### A crystal of specified volume per atom from crystals that contain barium

Which of 13 crystals that contain barium has a volume per atom of 16.5 Å³, within 1.0 Å³? The volume per atom is calculated with r2SCAN in the unnamed code, one candidate at a time.

The table gives the mean atomic mass, already known, for every candidate.

| candidate | mean atomic mass (u) |
|---|---|
| BaSrBiCl (P4/mmm) | 117.34 |
| Ba3SrCaO5 (Cm) | 61.97 |
| BaSrO2 (R-3m) | 64.24 |
| BaZrSe3 (cubic perovskite) | 93.09 |
| BaSrO4 (Cmmm) | 48.16 |
| BaAs (P-6m2) | 106.13 |
| Ba2SrCaCu4Bi4 (C2/m) | 124.37 |
| BaAlGa (P-6m2) | 78.01 |
| K5BaSrSb3 (I-4m2) | 78.57 |
| Ba2HfRuO6 (P4/mmm) | 65.02 |
| BaSrCuO3 (Pmmm) | 56.08 |
| BaCaAlRuO6 (F-43m) | 40.15 |
| BaMgGe (P4/nmm) | 78.09 |

In earlier results for crystals that contain barium, the volume per atom is mostly larger where the mean atomic mass is higher. Candidates are chosen accordingly. For BaAlGa, the first candidate, the volume per atom is 30.0 Å³. Too high. Next is BaCaAlRuO6, whose mean atomic mass is lower at 40.15 u, giving 11.6 Å³. The last two results, joined by a straight line, reach the target at a mean atomic mass of about 50.23 u. Of the remaining crystals, BaSrO4 with 48.16 u is closest. It gives 15.4 Å³. A straight line through the last two points calls for a mean atomic mass of about 50.48 u. BaSrCuO3, whose mean atomic mass is 56.08 u, comes nearest and gives 15.8 Å³. This crystal meets the target 16.5 Å³ within the tolerance and ends the search after four runs.